# Searching films with (110) faces for a given surface energy

Search among 10 films with (110) faces for a surface energy of 2.222 J/m², within 0.090 J/m². Each surface energy is calculated separately, with PBEsol in GPAW 26.7.0.

Earlier calculations give the mean nearest-neighbour distance of each candidate:

| candidate | crystal structure | film | mean nearest-neighbour distance (Å) |
|---|---|---|---|
| CsRbCl2(110) | P4/mmm | 13.5 Å | 3.30 |
| ScZrGa2(110) | Pmmm | 7.2 Å | 2.82 |
| TaNb(110) | CsCl type | 7.0 Å | 2.78 |
| NiCu(110) | P4/mmm | 14.0 Å | 2.45 |
| Mn2AlW(110) | Heusler | 8.3 Å | 2.49 |
| Al3InCu2(110) | Fmm2 | 6.5 Å | 2.54 |
| CsF(110) | rock salt | 17.1 Å | 2.88 |
| ScTaGa2As2(110) | F222 | 6.6 Å | 2.59 |
| TiCo(110) | CsCl type | 10.4 Å | 2.47 |
| NbWGe4(110) | C2/m | 6.2 Å | 2.63 |

The choice rests on earlier results for films with (110) faces. In these, the surface energy mostly falls as the mean nearest-neighbour distance rises.

The search begins with TiCo(110), whose surface energy is 1.992 J/m². Since the result is too low, the next candidate has a smaller mean nearest-neighbour distance. This is NiCu(110), with 2.45 Å. Its result: 2.266 J/m². The tolerance is met, so this is the crystal we wanted.